The aim is to find the strain along [010] under uniaxial stress at which the effective hole mass of FeS2 (Pnnm) equals 0.74 mₑ to within 0.01 mₑ. Calculations were performed with r2SCAN in VASP 6.6.1. Calculations are available only at -1.2, 0, +1.2 and +2.4 %.

The first run, at 0 %, gives 0.78 mₑ.

Since the result exceeds the target and one run does not indicate the direction, a second calculation was made at -1.2 %. It yields 0.74 mₑ. This value lies within the tolerance of the target, and the search stops here.